Using PBE in ABINIT, we searched for the biaxial strain in the (0001) plane that brings the density of states near the Fermi level of Hf2NbMoN4 (P3m1) to 0.511 states/eV per atom, with a tolerance of 0.005 states/eV per atom. The set of settings we were able to run comprises -1.6, -0.8, 0, +0.8 and +1.6 % and nothing else.

We began at 0 % and obtained 0.482 states/eV per atom. That was lower than wanted, but one run could not show which way to go, so we probed at +0.8 % as well and found 0.508 states/eV per atom. The result matches the target of 0.511 states/eV per atom within the tolerance, and with two runs made the search was finished.